**Which of the single layers that contain selenium has the wanted minimum direct gap**

The target is a minimum direct gap of 1.01 eV, within 0.07 eV. There are 11 single layers that contain selenium to choose from. Candidates are calculated one by one, using r2SCAN+D3(BJ) in the unnamed plane-wave code.

Each candidate's mean nearest-neighbour distance comes from an earlier calculation. The table gathers these values.

```
candidate    mean nearest-neighbour distance (Å)
ScBiTeSe2                                 2.8350
Bi3SbTe3Se3                               2.9054
InSbTe2Se                                 2.9219
ScAsTeSe2                                 2.7313
Nb2SeS3Br4                                2.4267
ScSbTeSe2                                 2.8056
In2SeS                                    2.5832
Ga3InSe4                                  2.4736
Ga2SeS                                    2.3616
GaInTeSe                                  2.6333
Ga4In2SeS5                                2.3898
```

The choice is guided by earlier results. In single layers that contain selenium, the mean nearest-neighbour distance and the minimum direct gap mostly move in opposite directions. A larger mean nearest-neighbour distance points to a smaller minimum direct gap.

The first calculation is for Nb2SeS3Br4. It gives a minimum direct gap of 1.71 eV. The value is too high. The next crystal, GaInTeSe, has a larger mean nearest-neighbour distance: 2.6333 Å. It gives 2.19 eV. The result for GaInTeSe moved away from the target. This goes against the rule of thumb. So the mean nearest-neighbour distance is not all that counts. The search goes on. As the result lay above the target, InSbTe2Se was taken next for its larger mean nearest-neighbour distance of 2.9219 Å, and it gave 0.96 eV. That is close enough to 1.01 eV. So this crystal is the answer. It took three runs.